Our goal is a minimum direct gap of 3.94 eV for LaScO3 (Pnma), within 0.01 eV, and the setting we can change is the strain along [100] under uniaxial stress. We find it by running AM05 calculations in Quantum ESPRESSO. Before these calculations, the crystal structures had been relaxed with PBEsol. The settings available to us are limited to 0, +1.5, +3 and +4.5 %, so the search has to stay within these values.

As a starting point we choose 0 %, and the calculation gives 4.03 eV. With +3 %, the next run gives 3.94 eV. We chose this setting because the first run, made at one end of the range, gave a value that was too high, which leaves only the settings on one side. Because this is within the tolerance, the search is finished after two runs.